### Lattice parameter c of SnPb2Se3 (I4/mmm) as a function of pressure

Search over pressure for SnPb2Se3 (I4/mmm). Goal: lattice parameter c = 17.9504 Å within 0.0200 Å. Runs: rSCAN, VASP. Runs are available only at 0, 1, 2 and 4 GPa.

The first calculation, at 0 GPa, gives 18.3442 Å. 2 GPa was chosen next because pressure usually shortens the lattice parameters and the value so far is too high. It gives 18.1293 Å. From a linear fit to the last two runs, target near 3.7 GPa. Closest setting 4 GPa gives 17.9405 Å. This is within the tolerance around the target of 17.9504 Å, so the search ends here after three runs.